## Setting the mean nearest-neighbour distance of Ti2CN (Pmm2): a search over biaxial strain in the (100) plane

Search over biaxial strain in the (100) plane for Ti2CN (Pmm2). Goal: mean nearest-neighbour distance 2.1635 Å ± 0.0020 Å. Each run uses PBE in ABINIT. The available settings are limited to -1.2, 0, +1.2 and +2.4 %.

Starting at +2.4 %, the calculation gives 2.2028 Å. The value is too high. Since stretching a crystal usually moves its atoms apart, the next setting is +1.2 %, which gives 2.1912 Å.

From a straight line through the two latest results, the target is expected near -1.7 %. At -1.2 %, the nearest setting available, the result is 2.1649 Å. The target was 2.1635 Å. This result is within tolerance, and the search stops here.

The following table lists each of the runs above in the order in which they were carried out.

```
strain (%),mean nearest-neighbour distance (Å)
2.4,2.2028
1.2,2.1912
-1.2,2.1649
```